Setting the transverse strain of Si3Ge5Sn2 (R3m) by varying the strain along [0001] under uniaxial stress

We search for the strain along [0001] under uniaxial stress at which the transverse strain of Si3Ge5Sn2 (R3m) equals -0.28 % within 0.03 %, using PBE in GPAW. Runs can only be done at -1.5, -0.75, +0.75 and +1.5 %. Nothing in between is available.

The search begins at -0.75 %, with a result of 0.13 %. We know that a crystal that is stretched in one direction usually shrinks across it. With the value so far too high, the next setting to try is +0.75 %. It gives -0.13 %.

A straight line through the two latest runs crosses the target at about +1.62 %. The run at +1.5 %, nearest to this, gives -0.29 %. That is close enough to the target of -0.28 %, so the search stops here after three runs.

For reference, the runs are collected here in the order in which they were carried out.

```
strain (%),transverse strain (%)
-0.75,0.13
0.75,-0.13
1.5,-0.29
```